Sought: a crystal among 14 crystals that contain chlorine with an electronic permittivity of 5.63, to within 0.08. Calculations use PBEsol in VASP 6.6.1, one candidate after another. From earlier calculations, the minimum direct gap of every candidate is already known.

```
candidate   structure  minimum direct gap (eV)
K3Sb2Cl9         P321                      2.6
BaCl2        fluorite                      5.5
Li2PtCl6        Fm-3m                      1.5
Li4Br3Cl        Pm-3m                      5.3
Cs2NaSbCl6      Fm-3m                      3.2
Rb2TeCl6        Fm-3m                      2.7
KICl2            R-3m                      2.4
Ca2SbCl          P3m1                      1.4
Sr3SbCl3        Pm-3m                      1.5
Rb2PtCl4       P4/mmm                      2.0
Li4BN2Cl       P4/mmm                      2.6
Na3ClO          Pm-3m                      2.1
Cs2LaAgCl6      Fm-3m                      3.7
LiClO4       P4_2/nmc                      5.5
```

Among crystals that contain chlorine, a larger minimum direct gap mostly goes with a lower electronic permittivity, according to earlier results. The choice of candidate follows this.

Calculated first, Li2PtCl6 gives an electronic permittivity of 3.79. The value falls short, so the next candidate has a smaller minimum direct gap: Ca2SbCl (1.4 eV), giving 5.67. This crystal meets the target within the tolerance, which ends the search.